Using PBEsol in VASP 6.6.1, we searched for the thickness of a film with (11-20) faces at which the band gap of Mg3HgTe2S2 (P3m1) equalled 2.064 eV within 0.050 eV. The available settings were 4.3, 6.5, 8.6 and 10.8 Å, and no calculations were made between or beyond them.

A first run was made at 10.8 Å. It gave 1.533 eV. With the first run at the end of the available range and its result too low, every remaining candidate lay on one side. We took 8.6 Å next and obtained 1.834 eV.

The last step went the right way but not far enough, so the next run was made further on, at 6.5 Å. It gave 2.046 eV. The result was close enough to 2.064 eV, within the tolerance, and the search stopped here.